The question here is which share of Cl replaced by Br brings the density of CuCl (zinc blende) to 4.829 g/cm³, within 0.050 g/cm³. I ran r2SCAN in the unnamed code to find it. The available runs cover 0, 25, 50, 75 and 100 % and nothing in between.

My first calculation is at 75 %. It gives 5.057 g/cm³. The result lies above the target. I do not yet know which way to go, so I try 100 %, which gives 5.268 g/cm³. A linear estimate gives about 48 %. The nearest available setting is 50 %, and there the value is 4.825 g/cm³. That is within the tolerance, so I ended the search here after three runs.